## Minimum direct gap of WMoSe4 (single layer) as a function of strain along the line at right angles to a shortest lattice vector under uniaxial stress

At which strain along the line at right angles to a shortest lattice vector under uniaxial stress does the minimum direct gap of WMoSe4 (single layer) reach 1.91 eV, within 0.01 eV? HSE06 calculations in VASP 6.6.1 answer this. The crystal structures were relaxed beforehand with PBEsol. The answer is limited to the computed settings, which are 0, +1.2, +2.4 and +3.6 %.

The first run, at 0 %, gives 2.09 eV. Because the first run, at the end of the range, gave too high a value, all remaining candidates lie on one side. The next is +1.2 %, with a result of 2.04 eV. The last two results, joined by a straight line, point to about +4.3 %. At +3.6 %, the nearest setting, the result is 1.91 eV. This value is close enough to 1.91 eV, so no further runs are needed. Total: three runs.